## Tuning the lattice parameter a of Na2PdC2 (P-3m1) by pressure

Question: at which pressure does the lattice parameter a of Na2PdC2 (P-3m1) reach 4.363 Å, within 0.030 Å? Calculations with PBEsol in GPAW answer it. The set of possible settings is fixed. It consists of 0, 2.5, 5 and 10 GPa.

Start at 2.5 GPa. Result: 4.313 Å. Because pressure usually shortens the lattice parameters and the current value is too low, the next setting to try is 0 GPa. This yields 4.444 Å. Neighbouring settings 0 GPa and 2.5 GPa bracket the target 4.363 Å. Both results miss the tolerance. So no available setting works. The nearest result belongs to 2.5 GPa: 4.313 Å. Interpolating linearly gives about 1.5 GPa.